Selecting from copper-doped crystals on the basis of substitution energy

Which of 9 copper-doped crystals has a substitution energy of 2.1 eV, within 0.1 eV? To answer this, the substitution energy is calculated candidate by candidate at the LDA level using VASP.

For each candidate, the distance to the site's neighbours is already available from earlier calculations and is reported below.

| candidate | crystal structure | defect | mean distance to neighbours (Å) |
|---|---|---|---|
| Co3Ni2Si10 | C2/m | Cu-doped, cell of 30 atoms | 2.359 |
| K2PtS2 | Immm | Cu-doped, cell of 35 atoms | 2.299 |
| MgSnSeS | R3m | Cu-doped, cell of 28 atoms | 2.736 |
| MgGeN2 | Pna2_1 | Cu-doped, cell of 32 atoms | 2.026 |
| CoSi2 | fluorite | Cu-doped, cell of 24 atoms | 2.365 |
| ZnCdSn2O6 | R3 | Cu-doped, cell of 40 atoms | 2.160 |
| Mg2SiGeO6 | R3 | Cu-doped, cell of 40 atoms | 2.089 |
| Fe7Co | Im-3m | Cu-doped, cell of 32 atoms | 2.415 |
| CoNi3Si8 | Pmmm | Cu-doped, cell of 24 atoms | 2.364 |

Previous results for copper-doped crystals reveal an inverse correlation: those with a larger distance to the site's neighbours mostly exhibit a lower substitution energy. This informs the order of evaluation.

Cu-doped Mg2SiGeO6 is calculated first and gives 5.5 eV. As this exceeds the target, a crystal with a larger distance to the site's neighbours is chosen next: Cu-doped Fe7Co, with 2.415 Å, which gives 0.6 eV. A straight line through the last two results places the target at a distance to the site's neighbours of about 2.315 Å. Of the remaining candidates, Cu-doped K2PtS2 (2.299 Å) comes closest and gives 1.0 eV. The result is below the target, so Cu-doped ZnCdSn2O6, with a smaller distance to the site's neighbours of 2.160 Å, is calculated next and gives 2.2 eV. Agreement with 2.1 eV is achieved within the tolerance, identifying this crystal as the one sought.